### Solution: picking one of the crystals that contain tin with a set shear modulus

The task is to find, among 9 crystals that contain tin, one with a shear modulus of 37.98 GPa within 4.00 GPa. Each candidate is calculated in turn with PET-OMAD-S in UPET 0.3.1.

Known mean nearest-neighbour distances of the candidates, from earlier calculations, are listed below.

```
candidate	mean nearest-neighbour distance (Å)
Si7SnC8 (Pm)	1.90
CdSnN2 (R3m)	2.09
Si5Sn3 (R3m)	2.45
YAgSn (P-62m)	2.91
Si3Sn2C5 (R3m)	1.95
La4AlAgSn2 (C2/m)	3.05
Si3Sn7 (Imm2)	2.76
Ge3SnS4 (Cm)	2.43
ZnSnN2 (F-43m)	2.04
```

Since earlier results for crystals that contain tin mostly pair a larger mean nearest-neighbour distance with a lower shear modulus, this trend directs the search.

Starting with Si7SnC8, the result is 152.64 GPa. Too high. Next is YAgSn, chosen for its larger mean nearest-neighbour distance of 2.91 Å, and it gives 39.94 GPa. Here the crystal meets the target of 37.98 GPa, and no further candidates need checking.